The aim is to find which of 10 crystals that contain niobium has a density of states near the Fermi level of 0.330 states/eV per atom, within 0.020 states/eV per atom. The density of states near the Fermi level is calculated for one candidate at a time, with PBEsol in VASP.

The volume per atom of each candidate is known from earlier calculations. The following table lists these values.

```
candidate	volume per atom (Å³)
Nb2RuWC4 (Pmm2)	10.576
NbFePb2O6 (P4/mmm)	12.366
Ti2NbNi2Si3 (Pm)	13.722
TaNb2CN2 (Imm2)	10.723
NbWPC (Pmma)	12.902
TaNb3N4 (Pmmm)	10.496
ZrNb4C2N3 (R3m)	10.994
Nb3V (Pmma)	16.419
HfTaNb2C2 (P3m1)	14.184
HfNbN (P4/nmm)	13.719
```

Among crystals that contain niobium, a larger volume per atom mostly goes with a higher density of states near the Fermi level, as earlier results show. The search uses this to choose the next candidate. Beginning with HfNbN, the calculated density of states near the Fermi level is 0.475 states/eV per atom. Since the result is too high, NbWPC is chosen next for its smaller volume per atom of 12.902 Å³. It yields 0.493 states/eV per atom. The rule of thumb fails for NbWPC, whose result moved away from the target. The volume per atom does not determine everything. Since the result lies above the target, a crystal with a smaller volume per atom is taken next: NbFePb2O6, at 12.366 Å³, which gives 0.320 states/eV per atom. With this result, the target of 0.330 states/eV per atom is met within the tolerance. The crystal sought has thus been found.